# Finding the share of Si replaced by Al that gives Ta3Si3C5 (Cm) its wanted density

For Ta3Si3C5 (Cm), we search for the share of Si replaced by Al that brings the density to 9.198 g/cm³, within 0.030 g/cm³. Each run uses PBEsol in GPAW 26.7.0. Only the settings 0, 33.3, 66.7 and 100 % are available for a run, and the search stays within them.

The first run, at 66.7 %, gives 9.427 g/cm³.
The result lies above the target, and one run leaves the direction open. We therefore calculate at 100 % and find 9.207 g/cm³.
The search ends here, since the result matches 9.198 g/cm³ within the tolerance.